**Which of the films with (100) faces has the required net spin moment per atom**

Target: a net spin moment per atom of 0.768 μB, within 0.040 μB. Candidates: 9 films with (100) faces. Method: optB88-vdW in SIESTA 5.4.2, one crystal per run. Keep in mind that the geometries come from an earlier relaxation with PBEsol. For each candidate we already have the density of states near the Fermi level from previous calculations, as listed here:

| candidate | crystal structure | film | DOS within 0.2 eV of the Fermi level (states/eV per atom) |
|---|---|---|---|
| ZrFe2Si2(100) | I4/mmm | 3.8 Å | 0.87 |
| CoPdGe(100) | P4/nmm | 7.1 Å | 1.07 |
| CoPd(100) | Pmmn | 7.9 Å | 1.10 |
| Ti2V2CN(100) | C2/m | 10.2 Å | 0.77 |
| Co4NiPt2(100) | C2/m | 4.2 Å | 1.35 |
| LaYFe2Si2(100) | – | 8 Å, Y at the surface | 0.80 |
| CoRuSi2(100) | P2_1 | 4.6 Å | 0.93 |
| TiCrO4(100) | Cmmm | 9.6 Å | 0.35 |
| CoNiCu(100) | Imm2 | 4.9 Å | 1.35 |

We rely on a trend seen earlier for films with (100) faces: where the density of states near the Fermi level is higher, the net spin moment per atom is mostly larger as well. This helps decide which candidate comes next.

We start with TiCrO4(100). It gives 0.333 μB. To bring the value up toward the target, we try a higher density of states near the Fermi level. LaYFe2Si2(100), at 0.80 states/eV per atom, gives 0.367 μB. Too low. We move to a crystal with a higher density of states near the Fermi level, namely CoPdGe(100) (1.07 states/eV per atom), which gives 0.251 μB. With CoPdGe(100), the value moved further from the target, which the rule of thumb did not predict. Density of states near the Fermi level alone is not enough, so we keep searching. Since the value is too low, the next choice is CoNiCu(100), whose density of states near the Fermi level of 1.35 states/eV per atom is higher. It yields 0.783 μB. That meets the requirement, and this crystal is the one the search was after. The search took four runs.